Calculations with PET-OMat-S in UPET are made one candidate at a time, to find which of 13 crystals that contain zirconium has a maximum zone-centre phonon frequency without LO shift of 173.0 cm⁻¹, within 20.0 cm⁻¹.

Each candidate's bulk modulus has been calculated before, and the values are listed below.

```json
[
  {"candidate": "ZrHfNbN3", "structure": "P3m1", "bulk modulus (GPa)": 254.88},
  {"candidate": "ZrNb2MoN4", "structure": "P3m1", "bulk modulus (GPa)": 279.49},
  {"candidate": "ZrTiPb2O6", "structure": "P4mm", "bulk modulus (GPa)": 79.93},
  {"candidate": "Zr5C2N3", "structure": "P-6m2", "bulk modulus (GPa)": 199.61},
  {"candidate": "BaZrNi10", "structure": "P6/mmm", "bulk modulus (GPa)": 138.55},
  {"candidate": "Zr2TaMoB8", "structure": "Pmmm", "bulk modulus (GPa)": 256.89},
  {"candidate": "ZrCu2PbTe4", "structure": "Pm", "bulk modulus (GPa)": 49.18},
  {"candidate": "Zr2CrMo5N8", "structure": "P2/m", "bulk modulus (GPa)": 283.86},
  {"candidate": "ZrPdGe", "structure": "half-Heusler", "bulk modulus (GPa)": 124.61},
  {"candidate": "ZrZnCu2S4", "structure": "I-4", "bulk modulus (GPa)": 73.84},
  {"candidate": "ZrTi2Nb2N5", "structure": "Cm", "bulk modulus (GPa)": 262.45},
  {"candidate": "Zr3MoSi4", "structure": "Pm", "bulk modulus (GPa)": 151.88},
  {"candidate": "ZrTi4V2N7", "structure": "R3m", "bulk modulus (GPa)": 272.48}
]
```

Earlier results for crystals that contain zirconium show that those with a higher bulk modulus mostly have a higher maximum zone-centre phonon frequency without LO shift as well, which helps guide the choice. To begin, Zr5C2N3 is calculated. Its maximum zone-centre phonon frequency without LO shift is 552.2 cm⁻¹. Too high, then. Next is ZrCu2PbTe4, whose bulk modulus of 49.18 GPa is lower, and it yields 183.1 cm⁻¹. This crystal fits, and the search ends here.